## The biaxial strain in the (0001) plane at which Al6GaN7 (R3m) has the wanted in-plane stress

I looked for the biaxial strain in the (0001) plane at which the in-plane stress of Al6GaN7 (R3m) hits 7.4 GPa (tolerance 1.0 GPa), using PBEsol in VASP. Runs are only available at -3, -1.5, +1.5 and +3 %.

A first run at −3 % gives −16.3 GPa. So far the result is too low. Because more stretching needs more tensile stress, the setting moves to −1.5 %, which gives −7.7 GPa.

A straight line through the last two runs reaches the target at about +1.1 %. The nearest available setting is +1.5 %, which gives 6.9 GPa. That is within the tolerance, so the search stops here.